Among 13 crystals of space group Pm-3m, one with a band gap of 2.06 eV, within 0.20 eV, is sought. The band gap is calculated for one candidate at a time at the HSE06@PBE level with GPAW. All calculations were carried out on structures previously relaxed with r2SCAN.

The table below lists the previously known mean atomic mass of each candidate.

```
candidate  mean atomic mass (u)
Hf3SnO8                   65.18
ZrHf3O8                   62.89
Pb4TeSe3                 149.16
Mg3SiTe                   45.72
Li12BiSb3                 41.10
K3AuO                     66.05
Li12Bi3Sb                 52.00
Li3ClO                    14.45
K3BrO                     42.64
K3IO                      52.04
K3SeF                     43.05
Ca3ZnO4                   31.20
Ca3ZnF8                   28.13
```

Among crystals of space group Pm-3m, a smaller band gap has mostly been found together with a higher mean atomic mass in earlier work. The selection is guided accordingly.

1. Calculation of the first candidate, Pb4TeSe3, gives 0.59 eV.
2. The value falls short of the target, so a candidate with a lower mean atomic mass is chosen. For K3AuO (66.05 u), 1.87 eV is obtained.

This crystal is therefore the one sought, and the search was ended after two runs.